Using PBE in Quantum ESPRESSO 7.5, we search for the pressure at which the lattice parameter a of RbMnCuN2 (P-4m2) equals 3.5299 Å to within 0.0040 Å. The calculations, however, can be carried out only at 0, 1.5, 3, 4.5 and 6 GPa, so any answer has to come from among these settings.

The first run, at 0 GPa, gives 3.6124 Å.
So far the result is too high. Physics tells us that pressure usually shortens the lattice parameters, and following that hint we move to 1.5 GPa, where the value comes out at 3.5897 Å.
If we draw a straight line through the last two results, it meets the target at roughly 5.5 GPa. We therefore run at 6 GPa, the closest setting available, and obtain 3.5317 Å.
This meets the target of 3.5299 Å within the tolerance, which brings the search to an end.